# Target volume per atom: a search across crystals that contain germanium

To find which of 17 crystals that contain germanium has a volume per atom of 12.02 Å³ within 0.60 Å³, I calculated the candidates one by one with PBE in VASP.

The table below gives the known mean atomic mass for every candidate.

| candidate | structure | mean atomic mass (u) |
|---|---|---|
| V2Al3Cu2Ge5 | Cmcm | 56.09 |
| W3MoSi6Ge2 | C2/m | 80.10 |
| HfTaGe2O8 | C222 | 52.72 |
| Ge4Sn | R3m | 81.85 |
| CdRh2Ge3 | Fmm2 | 89.35 |
| Li2MgGe2Pb | R3m | 65.11 |
| GeC7 | P-43m | 19.59 |
| Ta4AlGeC2 | P-6m2 | 105.93 |
| Si6GeSn | Cm | 44.98 |
| GeBiSbTe4 | P2 | 130.54 |
| MgZnGe2O6 | C2/c | 33.09 |
| HoMn9Ge2 | I4_1/amd | 67.05 |
| YMn6Si4Ge2 | P6/mmm | 52.01 |
| TiGe | zinc blende | 60.25 |
| CoNi3Si2Ge2 | Pm | 54.56 |
| Si8GeSn6C | Cm | 63.85 |
| HfSi4Ge4C | R3m | 59.34 |

For crystals that contain germanium, earlier calculations show that the volume per atom mostly rises with the mean atomic mass: a higher mean atomic mass usually comes with a larger volume per atom. This guided my choice.

Starting with Li2MgGe2Pb, I obtain 22.58 Å³. Since the result exceeds the target, the next candidate has a lower mean atomic mass. I took GeC7 (19.59 u) and obtained 7.22 Å³. A linear estimate from the last two points gives a mean atomic mass of about 33.81 u, so I chose MgZnGe2O6, whose mean atomic mass of 33.09 u is the nearest among the remaining candidates. This gives 11.65 Å³. The search therefore ends here, with this crystal as the one sought.